## Candidate crystals that contain magnesium for a prescribed band gap

Which of 14 crystals that contain magnesium has a band gap of 1.877 eV, within 0.200 eV? Calculations with HSE06@PBE in GPAW 26.7.0 are run for one candidate at a time. The atomic positions and cell shapes had been optimised with PBE in advance. The table below lists the candidates together with their mean atomic mass, which is already known.

| candidate | structure | mean atomic mass (u) |
|---|---|---|
| MgTeO | R3 | 56 |
| MgZnGeSnN4 | P1 | 42 |
| Mg4CdO5 | R-3m | 29 |
| MgSi2GeO7 | C2 | 24 |
| Mg3ZnSi2Sn2N8 | C2 | 34 |
| BaLi2MgP2O8 | P-3 | 26 |
| MgCd2O3 | Cm | 50 |
| MgBeSe2 | P6_3mc | 48 |
| MgBe3O4 | Cm | 14 |
| MgCdGe2O6 | R3 | 38 |
| Mg3Cd3Te5Se | P3m1 | 94 |
| MgBeSe4 | P2_1/c | 58 |
| Mg4Te2SeS | P4/mmm | 58 |
| MgMoPb2O6 | I4/m | 63 |

Earlier work on crystals that contain magnesium links the mean atomic mass to the band gap inversely. Where the mean atomic mass is higher, the band gap mostly falls. This guides the selection.

MgBe3O4 is calculated first. The result is 7.282 eV. The result is above the target. Moving to a higher mean atomic mass leads to MgBeSe4, whose mean atomic mass is 58 u. The calculation gives 2.119 eV. The value exceeds the target, so the search moves to a higher mean atomic mass. The next candidate, MgMoPb2O6, has 63 u. It yields 3.029 eV. The result for MgMoPb2O6 moved away from the target, against the rule of thumb. The mean atomic mass is therefore not all that counts. The search goes on. Since the result is too high, a candidate with a higher mean atomic mass is chosen. Mg3Cd3Te5Se has a mean atomic mass of 94 u and gives 1.845 eV. This is the crystal that was looked for. No further candidate needs to be examined.